Searching among crystals that contain caesium for a given maximum zone-centre phonon frequency without LO shift

Among 13 crystals that contain caesium, one with a maximum zone-centre phonon frequency without LO shift of 322 cm⁻¹, within 20 cm⁻¹, is sought. Candidates are calculated one at a time with PBEsol in Quantum ESPRESSO. For all candidates the mean atomic mass is known beforehand:

| candidate | mean atomic mass (u) |
|---|---|
| Cs2VPbI6 (Fm-3m) | 129 |
| Cs2GeCl6 (Fm-3m) | 61 |
| CsKF2 (P4/mmm) | 53 |
| CsRbNiF6 (F-43m) | 43 |
| Cs2LiYCl6 (Fm-3m) | 57 |
| Cs3I2Br (I4/mmm) | 122 |
| CsAuCl3 (I4/mmm) | 87 |
| Cs2NaInCl6 (Fm-3m) | 62 |
| Cs2PdC2 (P-3m1) | 79 |
| CsH (CsCl type) | 67 |
| CsRbI2 (P-3m1) | 118 |
| CsRbIBr (P4/mmm) | 106 |
| CsLaCl4 (R-3m) | 69 |

Among crystals that contain caesium, a higher mean atomic mass mostly goes with lower values of maximum zone-centre phonon frequency without LO shift, according to earlier results. The search uses this.

The first candidate is CsRbIBr, with a maximum zone-centre phonon frequency without LO shift of 85 cm⁻¹. The value is too low, so CsAuCl3 is tried next for its lower mean atomic mass of 87 u. It gives 334 cm⁻¹. Being close enough to 322 cm⁻¹, this crystal ends the search.